This part of the data set asks at which biaxial strain in the (010) plane the Fermi velocity of TiSi (Cmmm) reaches 4.390 ×10⁵ m/s, within 0.010 ×10⁵ m/s. The answer comes from calculations with optB86b-vdW in VASP 6.6.1. Calculations exist at -1, -0.5, 0, +0.5 and +1 %. Settings in between were not run.

The search starts at 0 %, where the result is 4.299 ×10⁵ m/s. Too low so far. A second point is needed to find the direction, and the run at −0.5 % gives 4.247 ×10⁵ m/s. Drawing a straight line through the last two results puts the target near +0.87 %. The closest setting that can be used is +1 %, and it gives 4.394 ×10⁵ m/s. Since this falls within the tolerance, the search is complete.

The runs described above are summarised in the table below, in the order in which they were performed.

```
strain (%),mean Fermi velocity (×10⁵ m/s)
0,4.299
-0.5,4.247
1,4.394
```